Using PBE in VASP 6.6.1, runs on KCoO2 (I-42d) are made at several values of biaxial strain in the (001) plane until the in-plane stress comes to 1.2 GPa, within 0.1 GPa. It should be recorded that runs were possible at -1.5, -0.75, +0.75 and +1.5 % and at no other settings.

The series began at -0.75 %, with a result of -0.5 GPa. The present result is too low, and because more stretching needs more tensile stress, the appropriate side of the range is clear. The next run, at +0.75 %, returned 0.6 GPa. A straight line through the last two runs reaches the target at about +1.57 %. The nearest available setting, +1.5 %, gave 1.2 GPa. The target is thus met within the tolerance, and the search concludes.